## Tuning the volume per atom of MgCd5S6 (P31m) through the strain along [0001] under uniaxial stress

To find the strain along [0001] under uniaxial stress that gives MgCd5S6 (P31m) a volume per atom of 24.58 Å³ (within 0.01 Å³), I ran VASP with PBEsol at several settings. We can only run it at 0, +1, +2 and +3 %.

The starting point was 0 %, which gave 24.41 Å³.

The value is too low. From physics, stretching a crystal usually gives it more volume. So the next run uses +1 %. The result is 24.49 Å³.

From the last two runs, a linear estimate gives roughly +2.1 %. So I ran +2 %, the nearest setting. That gave 24.58 Å³.

This lies within the tolerance of the target. The search took three runs.